We seek, among 12 crystals that contain platinum, a crystal with a density of 13.8 g/cm³. A deviation of 0.4 g/cm³ is accepted. Each candidate is calculated separately with PET-OMat-S, using UPET.

Below, the candidates appear with their known mean atomic mass.

| candidate | structure | mean atomic mass (u) |
|---|---|---|
| InPtSn | half-Heusler | 142.9 |
| PtSi | NiAs type | 111.6 |
| NiPtSn2 | P-3m1 | 122.8 |
| Mg2PtPb | P6_3/mmc | 112.7 |
| FePdPt2 | Pmmm | 138.1 |
| FePdPt | P3m1 | 119.1 |
| Li2Mg4NiPt | R-3m | 45.6 |
| Ni3Pt5Si6Ge2 | Pm | 91.6 |
| Pt3N | P6_322 | 149.8 |
| Co4NiAg2Pt | P4/mmm | 88.2 |
| Fe3Pt | Cu3Au type | 90.7 |
| Pt4C | Pm-3m | 158.5 |

Among crystals that contain platinum, a higher mean atomic mass mostly goes with a higher density. We use this to guide the search.

We begin with Mg2PtPb. The result is 8.9 g/cm³. Too low. We move to a higher mean atomic mass and select Pt4C, with 158.5 u. There the value is 18.3 g/cm³. A straight line through the last two results puts the target at a mean atomic mass of about 136.6 u. Of the remaining candidates, FePdPt2 comes nearest, at 138.1 u. It gives 16.1 g/cm³. A straight line through the two latest results suggests a mean atomic mass of about 116.8 u. Since FePdPt lies nearest, at 119.1 u, it is calculated next. The value is 13.7 g/cm³. With this result the target is met. The search ends here.